At which thickness of a film with (10-10) faces does the ionisation energy of ZnSe (wurtzite) reach 5.77 eV, within 0.01 eV? We answer this with LDA calculations in CP2K. Only the settings 3.4, 6.9, 10.3 and 13.8 Å are available for runs.

The search begins at 6.9 Å, with a result of 5.68 eV.

That is too low, and one run does not show which way to go, so a second run is made at 3.4 Å. It gives 5.77 eV.

This matches the target of 5.77 eV within tolerance. The search stops after two runs.